Among 9 films that contain indium, one with an electron affinity of 3.887 eV, within 0.030 eV, is sought. The electron affinity is calculated for one candidate after another with PBEsol+D3 in SIESTA. The crystal structures had been relaxed beforehand with PBE.

The candidates are listed below together with their band gap, taken from earlier calculations.

```json
[
  {"candidate": "AlInAsP(11-20)", "crystal structure": "R3m", "film": "8.2 Å", "band gap (eV)": 1.34},
  {"candidate": "InP(110)", "crystal structure": "zinc blende", "film": "8.4 Å", "band gap (eV)": 1.31},
  {"candidate": "InCuO2(11-20)", "crystal structure": "P6_3/mmc", "film": "5.0 Å", "band gap (eV)": 0.26},
  {"candidate": "AlIn2As2P(11-20)", "crystal structure": "P3m1", "film": "8.4 Å", "band gap (eV)": 1.30},
  {"candidate": "InAlN2(11-20)", "crystal structure": "R3m", "film": "8.3 Å", "band gap (eV)": 0.77},
  {"candidate": "AlIn2P3(11-20)", "crystal structure": "P3m1", "film": "6.2 Å", "band gap (eV)": 0.70},
  {"candidate": "Ga2InP3(110)", "crystal structure": "Cmc2_1", "film": "7.8 Å", "band gap (eV)": 1.74},
  {"candidate": "Al2InSb3(11-20)", "crystal structure": "P3m1", "film": "9.0 Å", "band gap (eV)": 0.85},
  {"candidate": "InN(11-20)", "crystal structure": "wurtzite", "film": "7.2 Å", "band gap (eV)": 0.60}
]
```

For films that contain indium, a larger band gap has mostly been found together with a smaller electron affinity. The next candidate is chosen on this basis.

As the first candidate, InCuO2(11-20) is calculated, and its electron affinity comes out as 4.398 eV. The result exceeds the target, and a candidate with a larger band gap is therefore chosen, namely InAlN2(11-20) (0.77 eV). It yields 4.311 eV. Since the target has been exceeded, InP(110) is chosen for its larger band gap of 1.31 eV, and it gives 3.886 eV. The crystal sought is thus found after three runs.